# Finding the biaxial strain in the (001) plane that gives ScAlGa6O12 (P1) a chosen minimum direct gap

The aim is to find the biaxial strain in the (001) plane at which ScAlGa6O12 (P1) has a minimum direct gap of 4.174 eV, to within 0.020 eV. Each trial setting is calculated with HSE06 using the unnamed code. The structures were not relaxed with the method used for these calculations. They come from an earlier relaxation with PBE. Runs are available at -0.75, 0, +0.75 and +1.5 % and at no other settings.

The first run, at 0 %, gives 4.425 eV. This is too high. With a single run we cannot tell which direction to move, so a second run is made at +1.5 %. It gives 4.181 eV. The result is close enough to the target of 4.174 eV, and no further runs are needed.